Selection of a crystal of prescribed net spin moment per atom from crystals of space group P4/mmm that contain oxygen

We search 9 crystals of space group P4/mmm that contain oxygen for one with a net spin moment per atom of 0.22 μB within 0.04 μB, calculating net spin moment per atom with PBEsol in the unnamed plane-wave code for one candidate at a time. From earlier calculations, the candidates have the following densities of states at the Fermi level:

```
candidate  DOS at the Fermi level (states/eV per atom)
SrTi3O6                                           0.45
Mn4Co4CO                                          1.05
La2TiGaO6                                         0.35
VPb2SbO6                                          0.25
VPb2AsO6                                          0.24
Ca2TiCrO6                                         0.31
La2TiFeO6                                         0.45
ZnFeO2                                            0.59
VPb2BiO6                                          0.17
```

For crystals of space group P4/mmm that contain oxygen, a larger net spin moment per atom is mostly found together with a higher density of states at the Fermi level, according to earlier results. Candidates are chosen accordingly.

The first candidate, VPb2SbO6, gives a net spin moment per atom of 0.16 μB. The result is too low. Next is a crystal with a higher density of states at the Fermi level: Ca2TiCrO6, with 0.31 states/eV per atom. It gives 0.20 μB. This is the crystal that was sought, and the search ends.